Runs with GLLB-SC in GPAW 26.7.0 are used to determine the pressure at which CaO (rock salt) has a band gap of 7.240 eV, within 0.006 eV. These calculations start from structures that had already been relaxed with r2SCAN. The settings open to calculation are limited to 0, 4, 8 and 12 GPa.

A first run at 0 GPa yields 7.317 eV.

With the first result too high at an end of the range, only one side of the settings was left to try. Setting 4 GPa came next and yielded 7.275 eV.

A linear estimate from the last two runs puts the target at roughly 7.3 GPa. The closest setting available is 8 GPa, and it gives 7.243 eV.

That is close enough to the target of 7.240 eV, and the search stops after three runs.